Finding the share of Ge replaced by Si that gives Ge5Sn3 (R3) the wanted mean nearest-neighbour distance

We looked for the share of Ge replaced by Si at which the mean nearest-neighbour distance of Ge5Sn3 (R3) comes to 2.554 Å, give or take 0.006 Å. All runs were done with PBE in GPAW. We only have calculations at 0, 20, 60, 80 and 100 %, so those are the settings to choose from.

A first calculation at 80 % comes out at 2.506 Å.

That is too low, and one run doesn't show which way to go, so a second run follows at 20 %. It gives 2.557 Å.

That counts as a match for the target, and the search ends here after two runs.